# Pressure as a control on the lattice parameter c of GaSbTeSe2 (R3m)

At which pressure would the lattice parameter c of GaSbTeSe2 (R3m) come to 52.498 Å, within 0.100 Å? We answered this with LDA runs in CP2K 2026.2. Only the settings 0, 2, 4 and 8 GPa were accessible to the calculations.

At 0 GPa, the first result was 55.083 Å.

The result so far was too high. It is known that pressure usually shortens the lattice parameters, so 4 GPa was chosen next and gave 53.385 Å.

A straight line through the last two runs reached the target at about 6.1 GPa. The nearest available setting was 8 GPa, which gave 52.499 Å.

The value was within the tolerance, which ended the search.